Adjusting the strain along [11-20] under uniaxial stress to obtain a target density for BaSrTe2 (R-3m)

The aim was to find the strain along [11-20] under uniaxial stress at which the density of BaSrTe2 (R-3m) reached 5.106 g/cm³ within 0.004 g/cm³. This was determined from SG4 calculations in VASP 6.6.1. The grid of settings comprised -1.5, 0, +1.5 and +3 % only.

The search began at +3 %, where the value was 5.077 g/cm³.
The result was too low. It is known that stretching a crystal usually lowers its density. The search therefore moved to +1.5 %, and this run gave 5.104 g/cm³.
This was within the tolerance, and the search ended.